The question was at which biaxial strain in the (111) plane the density of Ni3Ge (Cu3Au type) would be 9.80 g/cm³, with a tolerance of 0.03 g/cm³. It was answered by runs with PBEsol in VASP 6.6.1. The available settings were limited to -4.5, -3, -1.5 and 0 %, and no runs were made at other values.

Starting at 0 %, the calculation returned 9.42 g/cm³.

The value so far was too low. Since stretching a crystal usually lowers its density, the next run used -1.5 %, which gave 9.61 g/cm³.

From the last two runs, a linear estimate placed the target at roughly -3.0 %. The nearest setting available was -3 %, which gave 9.79 g/cm³.

This was within the tolerance, and the search ended.